Finding a target mean nearest-neighbour distance among crystals that contain lithium

The goal is a crystal with a mean nearest-neighbour distance of 2.69 Å. A deviation of up to 0.03 Å is accepted. There are 9 crystals that contain lithium to choose from. We calculate them one by one with PBE in Quantum ESPRESSO 7.5.

The mean atomic mass of each candidate is already known. The table lists it.

| candidate | structure | mean atomic mass (u) |
|---|---|---|
| Li2ZnGe2O6 | P2 | 29.14 |
| LiInO2 | I4_1/amd | 38.44 |
| LiSbTe2 | R-3m | 95.97 |
| LiCuAu | Imma | 89.15 |
| Li2TiMoO6 | R3 | 25.37 |
| Li2NbVO6 | R-3 | 25.37 |
| LiInF2 | P4/mmm | 39.94 |
| Li3Ni3RuO8 | R-3m | 28.40 |
| LiRhO2 | Fd-3m | 35.46 |

Among crystals that contain lithium, earlier results link a higher mean atomic mass to a larger mean nearest-neighbour distance in most cases. This guides the search. For Li3Ni3RuO8, the first candidate, the mean nearest-neighbour distance is 1.99 Å. This is too low. So a crystal with a higher mean atomic mass is next: LiSbTe2, with a mean atomic mass of 95.97 u. It gives 3.05 Å. The result is too high. We turn to a lower mean atomic mass and choose LiInF2 (39.94 u). It yields 2.50 Å. This lies below the target. We therefore try LiCuAu, whose mean atomic mass is higher, at 89.15 u. Its result is 2.67 Å. The crystal matches the target within the tolerance. The search ends.